### Pressure required for a target minimum direct gap of Li2O (antifluorite)

At which pressure does the minimum direct gap of Li2O (antifluorite) reach 6.136 eV, within 0.030 eV? Calculations with SCAN in GPAW 26.7.0 answer this. The choice of setting is restricted to 0, 2, 4 and 8 GPa.

The first run, at 0 GPa, gives 5.961 eV. With the first run at an extreme setting giving too low a value, the search can continue on one side only. It continues with 2 GPa, which gives 6.126 eV. The result is within the tolerance, so the search stops here, after two runs.